### Crystals that contain tungsten: selection by density

The aim is to find which of 10 crystals that contain tungsten has a density of 15.149 g/cm³, within 0.400 g/cm³. The density is calculated with PET-OMat-S in UPET, one candidate at a time.

The following table gives the known mean atomic mass of every candidate.

| candidate | mean atomic mass (u) |
|---|---|
| NbCo4W (F-43m) | 85.41 |
| Ba2CuWO6 (Fm-3m) | 61.80 |
| W6Mo (Fmmm) | 171.28 |
| V3Ir4W (Imm2) | 138.19 |
| WSeO6 (P6/mmm) | 44.85 |
| VWC (Pna2_1) | 82.26 |
| TaWMo (I4mm) | 153.58 |
| WMoO6 (Pmm2) | 46.97 |
| ZrMnOsW (I-4m2) | 130.06 |
| TaW2Mo2 (C2/m) | 148.11 |

Earlier results for crystals that contain tungsten indicate that the mean atomic mass and the density mostly rise together. Candidates with a higher mean atomic mass are therefore expected to have a higher density. For the first candidate, W6Mo, the calculated density is 17.648 g/cm³. Because the last result is too high, the search moves to a crystal with a lower mean atomic mass, namely TaW2Mo2 (148.11 u). The result is 15.030 g/cm³. Since this result is within the tolerance of the target value, the search among the candidates is complete.